The goal is to find which of 11 crystals of space group R-3 that contain oxygen has a volume per atom of 20.7 Å³, within 0.3 Å³. The volume per atom is calculated with PET-OMat-S in UPET 0.3.1, one candidate at a time. The mean atomic mass is already known for every candidate. It is listed in the table below.

| candidate | mean atomic mass (u) |
|---|---|
| MnCoO3 | 32 |
| HfFeO3 | 56 |
| La2WO6 | 62 |
| LiCuPO4 | 24 |
| MgCuO3 | 27 |
| ZnSiO3 | 28 |
| Li8VO6 | 13 |
| HfCoO3 | 57 |
| Li8HfO6 | 22 |
| La2TeO6 | 56 |
| KV2SbO8 | 33 |

Earlier results for crystals of space group R-3 that contain oxygen show a trend. Those with a higher mean atomic mass mostly have a larger volume per atom. We use this to guide the choice.

1. The search begins with KV2SbO8. Its volume per atom is 16.8 Å³.
2. Since the value is too low, the search moves to a higher mean atomic mass. The next candidate is HfFeO3, with 56 u. It gives 12.1 Å³.
3. Against the rule of thumb, HfFeO3 moved the result away from the target. This shows that the mean atomic mass is not all that counts. The search is not finished yet. Since the value is too low, the search moves to a higher mean atomic mass. The next candidate is La2WO6, with 62 u. It gives 20.8 Å³.

This crystal meets the target. No further candidates need to be checked.